### Screening crystals that contain indium by band gap: a guide for beginners

In this example we have 9 crystals that contain indium and want to find one whose band gap is 2.482 eV, within 0.090 eV. The band gap is calculated for one candidate at a time, using RPBE in GPAW. It is important to know that the atomic positions and cell shapes came from an earlier relaxation with PBEsol.

To guide the search, we use the mean atomic mass, which is already known for every candidate and is listed in the following table.

```
candidate   structure  mean atomic mass (u)
GaIn2SbP2        P3m1                    81
GaInCdTe4         I-4                   115
AlInO3       P6_3/mmc                    38
AlGaIn2Sb4      P-42m                   102
GaInSbP          Pmm2                    84
AlGa3In2N6       P31m                    46
Ga2InSb2As       P3m1                    95
AlGaIn2O6          R3                    42
Ga3InAs4        P-4m2                    78
```

For crystals that contain indium, earlier results suggest that a higher mean atomic mass usually goes together with a smaller band gap. This gives us a useful hint about which candidate to try next. For GaInCdTe4, the first candidate, the result is 1.098 eV. This is too low, so we next try a crystal with a lower mean atomic mass: GaIn2SbP2, whose mean atomic mass is 81 u. It gives 0.000 eV. The result for GaIn2SbP2 has moved away from the target, against our rule of thumb, which shows that the mean atomic mass is not all that matters. We continue the search from here. Since the result is too low, the next candidate should have a lower mean atomic mass. AlInO3, at 38 u, gives 2.488 eV. That is close enough to 2.482 eV, which makes this crystal the one we wanted. We needed three runs to find it.